C (diamond): shear strain between [110] and [001] required for a given band gap

For C (diamond), the shear strain between [110] and [001] giving a band gap of 4.548 eV, to within 0.010 eV, was sought through a series of calculations with MS2 in GPAW. The crystal structures had been relaxed beforehand with PBEsol. Calculations could be carried out only at 0, +1.5, +3 and +4.5 %.

The run at 0 % came first and gave 4.793 eV.

At the outermost setting, the first run had returned a value above the target. The search continued on the one remaining side with +3 %, which gave 4.665 eV.

From the last two runs, a linear estimate placed the target at roughly +5.7 %. The nearest setting available was +4.5 %, which gave 4.552 eV.

This was within the tolerance, and the search ended.